# Finding the number of layers that gives GeSe (Pnma) its wanted minimum direct gap

At which number of layers does the minimum direct gap of GeSe (Pnma) reach 1.52 eV, within 0.01 eV? Calculations with HSE06@PBE in GPAW answer this. The crystal structures come from an earlier relaxation with rVV10. Only the settings 1, 2, 3 and 4 layers are available for a run, and the search stays within them.

The first run, at 1 layer, gives 1.75 eV. The search starts at the end of the available range, but the value there is too high. As a result, every remaining candidate lies on one side, and 2 layers comes next. It yields 1.62 eV.

The last step goes the right way but not far enough, so we move on to 3 layers. It gives 1.56 eV. We continue in the same direction to 4 layers, since the last step did not go far enough. The result is 1.52 eV. This lies within the tolerance, so the search stops after four runs.